# Finding the biaxial strain in its plane that gives Mo2Te3S (single layer) a chosen film height

At which biaxial strain in its plane does the film height of Mo2Te3S (single layer) reach 3.710 Å, within 0.006 Å? Calculations with r2SCAN in the unnamed code answer this. Calculations are available only at the following settings: 0, +1.2, +2.4 and +4.8 %.

Our starting point is 0 %, which gives 3.727 Å. Since the first run already sat at one end of the range of settings and its value was too high, the remaining candidates all lie on one side of it. Of these, +2.4 % comes next, and it gives 3.672 Å.

A straight line through the last two runs reaches the target at about +0.7 %. The nearest available setting is +1.2 %, which gives 3.699 Å. The target of 3.710 Å lies between the results for 0 % and +1.2 %, which are neighbouring settings, but neither result is within the tolerance. The closer of the two is +1.2 %, at 3.699 Å. A straight line between the two results reaches the target at about +0.7 %.

The table below lists all of these runs in the order in which they were made.

| strain (%) | height (Å) |
|---|---|
| 0 | 3.727 |
| 2.4 | 3.672 |
| 1.2 | 3.699 |